The aim is to find the pressure at which GeTe (R3m) reaches a volume per atom of 25.322 Å³, to within 0.100 Å³. We use LDA calculations, run in CP2K. The settings we can compute are limited to 0, 1.5, 3 and 4.5 GPa.

To begin with, we calculate at 0 GPa and get 26.027 Å³.
The value so far is too high. Since pressure lowers the volume per atom, the next setting to try is 3 GPa, which gave 24.605 Å³.
A linear estimate based on the last two runs gives about 1.5 GPa. The closest available choice is 1.5 GPa, which yields 25.265 Å³.
That is within the tolerance, so the search stops here.

Here is a summary of all the runs above, listed in the order we ran them.

| pressure (GPa) | volume per atom (Å³) |
|---|---|
| 0 | 26.027 |
| 3 | 24.605 |
| 1.5 | 25.265 |